The maximum zone-centre vibration frequency of AlGaIn2Sb4 (Cm) as a function of the share of Sb replaced by As

Using PET-OMAD-S in UPET, we seek the share of Sb replaced by As for which the maximum zone-centre vibration frequency of AlGaIn2Sb4 (Cm) comes to 323.0 cm⁻¹, allowing a tolerance of 0.5 cm⁻¹. Because the runs could be performed only at 0, 25, 50 and 75 %, the search for the wanted value is restricted to these settings.

A first calculation at 0 % gives 299.1 cm⁻¹. With the first run at a limit of the range and its value too low, the search could move in one direction only. It turned next to 50 %, and the result was 322.1 cm⁻¹.

The previous step moved toward the target without reaching it, so we continue to 75 %, which yields 324.6 cm⁻¹. Although the results for the adjacent settings 50 % and 75 % enclose the target of 323.0 cm⁻¹, both lie outside the tolerance, so the search found no suitable setting. The closest is 50 %, with 322.1 cm⁻¹, and a straight-line estimate puts the crossing at about 59 %.

The following table summarizes each of the runs described above, listed in the order they were made.

| share replaced (%) | max. vibration at Γ (cm⁻¹) |
|---|---|
| 0 | 299.1 |
| 50 | 322.1 |
| 75 | 324.6 |